Out of 8 films with (110) faces that contain chlorine, which one has a surface energy of 0.11 J/m² (within 0.01 J/m²)? To find out, we calculated the surface energy for the candidates one after the other, using MACE-MPA-0 in MACE 0.3.16.

Earlier calculations give us the mean nearest-neighbour distance of each candidate, listed in the following table.

```
candidate      crystal structure    film  mean nearest-neighbour distance (Å)
Li3ICl2(110)              I4/mmm  13.7 Å                               2.5434
ThCl4(110)              I4_1/amd   9.0 Å                               2.7019
Cs4TlCl5(110)                 I4   7.6 Å                               3.3180
K6BrCl5(110)                P2/m   3.9 Å                               2.9131
NaCl(110)              rock salt  15.8 Å                               2.8041
CsKSnCl6(110)              F-43m   3.7 Å                               2.6778
Cs2PbCl6(110)              Fm-3m  15.3 Å                               2.8396
Li2BrCl(110)              P4/mmm   5.3 Å                               2.5408
```

For films with (110) faces that contain chlorine, a larger mean nearest-neighbour distance usually goes along with a higher surface energy, based on earlier results. This helped us choose the next candidate.

1. For NaCl(110), our first candidate, we get a surface energy of 0.36 J/m².
2. Since this is too high, the next candidate should have a smaller mean nearest-neighbour distance. We chose Li2BrCl(110) (2.5408 Å) and got 0.11 J/m².

So the answer is Li2BrCl(110), with a value of 0.11 J/m². Getting there took two runs.